The elastic constant C33 of crystals that contain germanium: locating a crystal with a wanted value

The question is which of 11 crystals that contain germanium has an elastic constant C33 of 115 GPa, within 10 GPa. It is answered by calculating the elastic constant C33 of the candidates one by one, with SevenNet-l3i5 in SevenNet 0.13.0. For each candidate, the volume per atom has been calculated before. The values are as follows.

| candidate | structure | volume per atom (Å³) |
|---|---|---|
| Si3Ge | P-4m2 | 21.2 |
| GeSn2C | R3m | 20.5 |
| Zr2SiGeO8 | I-4 | 10.5 |
| Ti3Co3SiGe2 | P-6 | 13.5 |
| LuFe6Si3Ge3 | P-6m2 | 13.2 |
| ZrHfGe2O8 | I-4 | 10.7 |
| Mn6GeSn | P4/mmm | 13.5 |
| TiWGe | I4mm | 15.6 |
| TiCo6SiGe5 | P6mm | 12.8 |
| Ge3Pb | P-4m2 | 28.3 |
| Sc2ZnGeN4 | P-6m2 | 12.6 |

For crystals that contain germanium, the volume per atom and the elastic constant C33 have mostly moved in opposite directions in earlier results: a larger volume per atom went with a lower elastic constant C33. The next candidate is chosen on this basis.

To begin with, the elastic constant C33 of Zr2SiGeO8 is calculated. It is 294 GPa. A larger volume per atom should bring the value down, so Si3Ge is chosen, with 21.2 Å³. Its result is 132 GPa. This result is too high, so a crystal with a larger volume per atom is chosen next: Ge3Pb, whose volume per atom is 28.3 Å³. It gives 73 GPa. Here a search is seen to end without a result. The guiding rule and the values obtained so far suggest that the wanted volume per atom lies between 21.2 Å³ and 28.3 Å³. However, no remaining candidate has a volume per atom in this window, so no further run is made. The closest value, 132 GPa, belongs to Si3Ge.